Screening of crystals of space group Amm2 that contain phosphorus for a target estimated Vickers hardness

The aim of this search is to identify, among 13 crystals of space group Amm2 that contain phosphorus, one whose estimated Vickers hardness equals 10.01 GPa to within 0.30 GPa. Each candidate was calculated individually with UPET 0.3.1 at the PET-MAD-S 1.6 level. Earlier calculations provide the mean nearest-neighbour distance for every candidate. These values are collected in the following table.

| candidate | mean nearest-neighbour distance (Å) |
|---|---|
| AlInB2P4 | 2.14 |
| AlGa3Sb2P2 | 2.47 |
| Al4SbAsP2 | 2.44 |
| GaIn3Sb3P | 2.61 |
| AlB3Sb2P2 | 2.13 |
| Al2Ga2SbP3 | 2.41 |
| Al4As3P | 2.42 |
| In4As3P | 2.60 |
| Al3In3Sb2AsP3 | 2.51 |
| AlB3SbP3 | 2.08 |
| AlIn3Sb2P2 | 2.57 |
| AlGa3SbP3 | 2.40 |
| Ga4As3P | 2.41 |

Among crystals of space group Amm2 that contain phosphorus, a larger mean nearest-neighbour distance has in earlier results mostly gone with a lower estimated Vickers hardness. The selection of candidates was guided accordingly. For In4As3P, taken first, the result is 3.77 GPa. This is too low, so a crystal with a smaller mean nearest-neighbour distance was chosen next: AlInB2P4, with a mean nearest-neighbour distance of 2.14 Å. It gives 10.16 GPa. The search thus ends with this crystal, whose value agrees with the target of 10.01 GPa within the tolerance.